For Lu6CdAu (Pm-3), we look for the pressure that gives a mean nearest-neighbour distance of 2.9355 Å within 0.0050 Å, using PBE calculations in VASP. The setup permits runs at 0, 2, 4 and 6 GPa. No intermediate or further settings enter the calculation.

We begin with a run at 0 GPa. It gives 3.0277 Å. So far the value is too high. We know that pressure usually brings the atoms closer together. The next run therefore uses 2 GPa and returns 2.9929 Å. From a linear estimate through the last two points, the target lies at about 5.3 GPa. At the nearest setting, 6 GPa, we find 2.9366 Å. The result meets the target of 2.9355 Å within the tolerance, so the search stops here.

We collect every run from the steps above in the following table, in the order of execution.

| pressure (GPa) | mean nearest-neighbour distance (Å) |
|---|---|
| 0 | 3.0277 |
| 2 | 2.9929 |
| 6 | 2.9366 |